From a set of 14 crystals that contain calcium, a crystal with a maximum zone-centre phonon frequency without LO shift of 189.76 cm⁻¹, allowing a deviation of 20.00 cm⁻¹, is to be found. Each candidate is calculated individually in MACE at the MACE-MPA-0 level.

Values of bulk modulus from earlier calculations are given for each candidate in the following table.

```
candidate           bulk modulus (GPa)
Ca3In3CdPb (R-3m)                   29
Ca4SnAs (I4mm)                      36
Ca2ScRuO6 (C2/m)                   150
CaPbO2 (P-6m2)                      96
Ca2CdHgS4 (P3m1)                    40
CaHfTa2O8 (P2)                     145
CaLa2SiO6 (R-3)                    140
CaHfRu4Ge4 (C2/m)                  123
CaSiGe (R3m)                        65
Ca3SnSe4 (Pmmm)                     46
SrCaSb4O12 (P-31m)                  94
Ca2MgZn2O5 (R3m)                    90
CaZnTeSe (P3m1)                     35
CaLi2SiO4 (P3_121)                  81
```

In earlier results for crystals that contain calcium, the maximum zone-centre phonon frequency without LO shift is mostly higher when the bulk modulus is higher. The selection of candidates is based on this. The calculation of CaPbO2 is carried out first and gives 411.95 cm⁻¹. This result is above the target, so a crystal with a lower bulk modulus is taken next: CaSiGe, whose bulk modulus is 65 GPa. It gives 285.61 cm⁻¹. Drawing a straight line through the last two points, the target should sit near a bulk modulus of 41 GPa. Ca2CdHgS4 is nearest among those left, with 40 GPa, and comes out at 297.80 cm⁻¹. The result for Ca2CdHgS4 moved away from the target, contrary to the rule of thumb, which shows that the bulk modulus is not the only factor. The search is continued. A lower bulk modulus is sought in the next candidate because the last result lies above the target. This leads to Ca3In3CdPb, with 29 GPa, which gives 197.75 cm⁻¹. This is within the tolerance around the target of 189.76 cm⁻¹, so this crystal is the one sought. The search is ended after four runs.